### Searching sheets that contain oxygen for a target effective hole mass

Which of 10 sheets that contain oxygen reaches an effective hole mass of 0.80 mₑ, within 0.09 mₑ? We answer by computing candidates in turn with PBEsol in VASP 6.6.1.

Previous calculations provide the minimum direct gap for all candidates. The table below collects them.

| candidate | minimum direct gap (eV) |
|---|---|
| InBCO | 0.7 |
| CaH2O2 | 3.7 |
| W3MoO8 | 1.9 |
| Ta2BiAsS4O4 | 2.2 |
| ScTa2BiS4O4 | 1.8 |
| MgSn3O4 | 2.7 |
| Pb3SO6 | 2.8 |
| Ta2BiSbS4O4 | 2.1 |
| Ge5SnSe3O3 | 1.7 |
| Ta2BiPS4O4 | 2.4 |

Among sheets that contain oxygen, those with a larger minimum direct gap mostly have a larger effective hole mass, according to earlier results. The search uses this trend.

We start with CaH2O2, which gives 1.25 mₑ.

This exceeds the target. The next candidate has a smaller minimum direct gap. We choose Pb3SO6, with 2.8 eV, which yields 1.21 mₑ.

Since the value is above the target, we try MgSn3O4, with a smaller minimum direct gap of 2.7 eV. This gives 8.55 mₑ.

Contrary to the trend, MgSn3O4 takes us further from the target. This shows that the minimum direct gap does not decide everything. We continue. Since the value is above the target, we try InBCO, with a smaller minimum direct gap of 0.7 eV. This gives 0.38 mₑ.

This falls short of the target. The next candidate has a larger minimum direct gap. We choose Ge5SnSe3O3, with 1.7 eV, which yields 0.73 mₑ.

The search is complete after five runs, as this crystal meets the target within the tolerance.